For HfS2 (single layer), we searched for the biaxial strain in its plane yielding a film height of 2.94 Å within 0.01 Å, with each run calculated at the PET-OMat-S level in UPET. Runs can be carried out only at -1.5, 0, +1.5 and +3 %, with no intermediate settings.

A first calculation at +1.5 % gives a value of 2.84 Å. As the value falls short of the target and one run alone gives no indication of direction, we tried +3 % next and obtained 2.78 Å. The linear estimate based on the last two runs is about -1.0 %, and the closest setting that can be used, -1.5 %, gives 2.94 Å. Since this is within the tolerance, the search is complete after three runs.